# Ga2O3 (C2/m): adjusting strain along [010] under uniaxial stress to reach a chosen uniaxial stress

We determine the strain along [010] under uniaxial stress for which the uniaxial stress of Ga2O3 (C2/m) equals -5.8 GPa within 0.8 GPa, and we do so by running SevenNet-l3i5+D3(BJ) calculations in SevenNet. For this question, the available settings are -3, -1.5, +1.5 and +3 %, and we cannot compute any values in between.

We begin with a run at -1.5 %, which gives -3.9 GPa. The current value is too high, and more stretching needs more tensile stress. The next setting is therefore -3 %. It returns -8.1 GPa. The search ends here without a setting that works. Between -3 % and -1.5 % the result crosses -5.8 GPa, but both values fall outside the tolerance. Of the two, -1.5 % comes closest with -3.9 GPa. A straight line between them hits the target at roughly -2.2 %.